Among 15 crystals that contain potassium, I look for one with a band gap of 5.33 eV, allowing 0.20 eV either way. Each candidate is calculated separately with LDA in GPAW 26.7.0. The geometries were fixed in advance by a relaxation with PBEsol, and these calculations used them as they were. I do not need to calculate the mean atomic mass. It is known for all candidates and listed here.

```json
[
  {"candidate": "KMnBi (P4/nmm)", "mean atomic mass (u)": 101.01},
  {"candidate": "KLiTaNbO6 (C2)", "mean atomic mass (u)": 41.59},
  {"candidate": "KLaTi2O6 (Pmm2)", "mean atomic mass (u)": 36.97},
  {"candidate": "KLaHfNbO6 (F-43m)", "mean atomic mass (u)": 54.54},
  {"candidate": "K4ZnP2 (R-3m)", "mean atomic mass (u)": 40.53},
  {"candidate": "CsKTlAgCl6 (P4/nmm)", "mean atomic mass (u)": 69.70},
  {"candidate": "KNaTiO3 (C2/c)", "mean atomic mass (u)": 26.33},
  {"candidate": "KLiNb2O6 (R3)", "mean atomic mass (u)": 32.78},
  {"candidate": "KPTeH2O3 (Cm)", "mean atomic mass (u)": 30.96},
  {"candidate": "K3W2Br10O (I4/mmm)", "mean atomic mass (u)": 81.25},
  {"candidate": "KPt2Se3 (R-3m)", "mean atomic mass (u)": 111.03},
  {"candidate": "KNaF2 (P4/mmm)", "mean atomic mass (u)": 25.02},
  {"candidate": "KCl (rock salt)", "mean atomic mass (u)": 37.27},
  {"candidate": "KMnSe2 (R3m)", "mean atomic mass (u)": 62.99},
  {"candidate": "KLiTa2O6 (Cmmm)", "mean atomic mass (u)": 50.39}
]
```

Earlier results on crystals that contain potassium link a higher mean atomic mass to a smaller band gap in most cases, and I rely on that when picking candidates.

I begin the search with CsKTlAgCl6 and obtain a band gap of 0.00 eV. That is too low, so I turn to a crystal with a lower mean atomic mass: KNaF2, whose mean atomic mass is 25.02 u. It gives 5.35 eV. This candidate is the one I wanted, found after two runs.